This section follows a search for the share of N replaced by O that gives Sc3GaN4 (Pmmm) a lattice parameter b of 4.468 Å, within 0.001 Å, the lattice parameter b being calculated with PET-MAD-S 1.6 in UPET 0.3.1. The search is confined to the settings 0, 6.25, 12.5 and 25 %, since these are the only ones at which a run can be made.

We begin at 12.5 %, where the calculation gives 4.462 Å. The value so far lies below the target, but one run alone does not reveal the direction in which to move, so a second is made at 25 %, giving 4.447 Å.

A straight line through the last two runs reaches the target at about 7.5 %. The nearest available setting is 6.25 %, which gives 4.468 Å. This meets the target 4.468 Å within the tolerance, which concludes the search after three runs.